### Finding the pressure that gives Ni3Cu3Sn2 (R-3m) a set mean nearest-neighbour distance

At which pressure does Ni3Cu3Sn2 (R-3m) reach a mean nearest-neighbour distance of 2.5182 Å, within 0.0020 Å? PBEsol calculations in the unnamed plane-wave code answer this. The available settings are 0, 2.5, 5, 7.5 and 10 GPa, and no others.

The run at 0 GPa comes out at 2.5498 Å.

The value is too high. Since pressure usually brings the atoms closer together, the next setting is 2.5 GPa, which gives 2.5383 Å.

Drawing a straight line through the last two results gives roughly 6.9 GPa. The closest setting, 7.5 GPa, yields 2.5173 Å.

This matches 2.5182 Å within the tolerance. The search ends after three runs.